Ti2AlMoC2 (P6_3mc): solving for the biaxial strain in the (11-20) plane at a wanted mean nearest-neighbour distance

Question: at what biaxial strain in the (11-20) plane does the mean nearest-neighbour distance of Ti2AlMoC2 (P6_3mc) reach 2.221 Å, within 0.002 Å? I answered this with PBE calculations in VASP. The setting can only take the values -3, -2, -1 and 0 %.

Starting at -1 % gives 2.206 Å. The last value is too low, and stretching a crystal usually moves its atoms apart. The next setting is therefore 0 %, with a result of 2.221 Å. That is within the tolerance of the target, so the search stops here after two runs.